Problem: 15 crystals that contain titanium are candidates for a density of 5.0 g/cm³, within 0.2 g/cm³. We calculate them one by one with PET-MAD-S 1.6 in UPET. Known beforehand is the mean atomic mass of every candidate:

```
candidate    structure  mean atomic mass (u)
TiMoN2           P-3m1                    43
TiO2              C2/c                    27
Ti2SiSn         Pmn2_1                    61
TiSnO3          P2_1/m                    43
Hf2TiNb4N7        Imm2                    62
Sr4ZrTi3O12       Pmmm                    39
Ti2NbRu4W         Pmmm                    97
Zr4TiC5           C2/m                    47
TiNbSi2           Immm                    49
Zr3Hf3TiN7        I4mm                    68
ZrTi3Si2Ge2       Pmmm                    55
Sr2TiPbO6         P4mm                    53
TiS            WC type                    40
Ba2HfTiO6       P4/mmm                    60
TiSiGe            F222                    50
```

For crystals that contain titanium, earlier results show that those with a higher mean atomic mass mostly have a higher density, so the choice follows mean atomic mass.

We start with Ba2HfTiO6: 7.3 g/cm³. This is too high, so a crystal with a lower mean atomic mass comes next: TiMoN2, with a mean atomic mass of 43 u. It gives 7.2 g/cm³. Since the value is too high, TiO2 follows, its mean atomic mass being lower at 27 u. It yields 2.7 g/cm³. A linear estimate places the target at about 35 u in mean atomic mass. Of the remaining crystals, Sr4ZrTi3O12 (39 u) is nearest. Result: 5.2 g/cm³. This is the crystal sought, found after four runs.